Search over 8 crystals that contain sulfur for a minimum direct gap of 4.530 eV within 0.100 eV. Method: DD-r2SCANH in VASP, one candidate per run. All structures had been relaxed with PBEsol first. Each candidate's mean atomic mass is known beforehand and given below.

```
candidate,structure,mean atomic mass (u)
ZnCd3S4,P-43m,66.4
TaCu3S4,P-43m,62.5
NaHS,Pmc2_1,18.7
KHS,Pmc2_1,24.1
LiHS,Pmc2_1,13.3
VCu3S4,P-43m,46.2
AgHS,Pmc2_1,47.0
MgZnS2,P-4m2,38.5
```

Among crystals that contain sulfur, a higher mean atomic mass has mostly gone with a smaller minimum direct gap in earlier results, and the choice follows this.

First: TaCu3S4, giving 3.639 eV. Below the target, so a lower mean atomic mass is needed: AgHS, at 47.0 u, gives 2.647 eV. AgHS moves away from the target, so mean atomic mass is not the only factor. Continuing. Since the value is too low, I move to KHS, whose mean atomic mass is lower at 24.1 u. The result is 6.229 eV. A straight line through the last two results puts the target at a mean atomic mass of about 35.0 u. Nearest among those left is MgZnS2 (38.5 u), which gives 4.560 eV. The result meets 4.530 eV within the tolerance, and this crystal is the one looked for.